Workflow record: mean nearest-neighbour distance of AlRe3 (Fm-3m) controlled by share of Re replaced by V

For AlRe3 (Fm-3m), the share of Re replaced by V was sought at which the mean nearest-neighbour distance equalled 2.6298 Å to within 0.0020 Å. The runs used PBEsol in GPAW. The workflow allowed runs at 0, 33.3, 66.7 and 100 % and at no other settings.

A first calculation was made at 66.7 %. The result was 2.6087 Å. As the value fell short of the target and one run could not show the direction, a second run was made at 0 %. It returned 2.6492 Å. From the last two runs, a linear estimate placed the target near 32 %. The nearest available setting, 33.3 %, gave 2.6307 Å. The tolerance was met at this point, and the search ended.

The complete set of runs, in the order they were submitted, is given in the table that follows.

| share replaced (%) | mean nearest-neighbour distance (Å) |
|---|---|
| 66.7 | 2.6087 |
| 0 | 2.6492 |
| 33.3 | 2.6307 |